### Memo: biaxial strain in the (10-10) plane needed to reach a target minimum direct gap for Zn2BeS3 (P3m1)

To find the biaxial strain in the (10-10) plane that brings the minimum direct gap of Zn2BeS3 (P3m1) to 4.04 eV (within 0.03 eV), a series of GLLB-SC calculations was run in GPAW 26.7.0. Relaxation of the crystal structures had been carried out with PBEsol beforehand. Runs are available only at 0, +1, +2 and +3 %.

First, at 0 %: 4.60 eV.

Run one was made at the end of the range and returned too high a value. That leaves settings on one side only. +1 % comes next and gives 4.42 eV.

A straight line through the last two runs reaches the target at about +3.1 %. The nearest available setting is +3 %, which gives 4.05 eV.

Since this is within tolerance, the search ends after three runs.